Which of these 12 crystals that contain tellurium has a formation energy of −0.4307 eV/atom, within 0.0200 eV/atom? The formation energy is calculated with PET-OMat-S+D3(BJ) in UPET, one candidate at a time.

Here are the candidates together with their mean nearest-neighbour distance, as found in earlier calculations.

```json
[
  {"candidate": "ZnHg4Te5 (Imm2)", "mean nearest-neighbour distance (Å)": 2.758},
  {"candidate": "TaCu3TeSe3 (R3m)", "mean nearest-neighbour distance (Å)": 2.447},
  {"candidate": "In6Te2Se3S (Cm)", "mean nearest-neighbour distance (Å)": 2.658},
  {"candidate": "Mg3Zn3Te5S (P3m1)", "mean nearest-neighbour distance (Å)": 2.606},
  {"candidate": "Mg4Zn4Te5Se3 (Pm)", "mean nearest-neighbour distance (Å)": 2.576},
  {"candidate": "Sb4TeSe5 (Cm)", "mean nearest-neighbour distance (Å)": 2.850},
  {"candidate": "HgZnTe2 (P-4m2)", "mean nearest-neighbour distance (Å)": 2.697},
  {"candidate": "Mg4Te3Se (P-43m)", "mean nearest-neighbour distance (Å)": 2.661},
  {"candidate": "Ga6In6Te5SeS6 (P31m)", "mean nearest-neighbour distance (Å)": 2.589},
  {"candidate": "Sb8Te3Se9 (Pm)", "mean nearest-neighbour distance (Å)": 2.723},
  {"candidate": "Bi6TeSe5 (P3m1)", "mean nearest-neighbour distance (Å)": 2.965},
  {"candidate": "ZnTe (wurtzite)", "mean nearest-neighbour distance (Å)": 2.636}
]
```

For crystals that contain tellurium, earlier results point to a simple pattern: the mean nearest-neighbour distance and the formation energy tend to rise together. A larger mean nearest-neighbour distance mostly means a higher formation energy, and the choice follows from that.

1. First up is Mg4Zn4Te5Se3, with a result of −0.6805 eV/atom.
2. The value falls short, so the search turns to Sb8Te3Se9, whose mean nearest-neighbour distance is larger at 2.723 Å. Its result is −0.2174 eV/atom.
3. A linear estimate from the last two results points to a mean nearest-neighbour distance of about 2.655 Å. In6Te2Se3S, at 2.658 Å, is the nearest of those left, and its result is −0.4313 eV/atom.

So this is the crystal in question, and the search stops after three runs.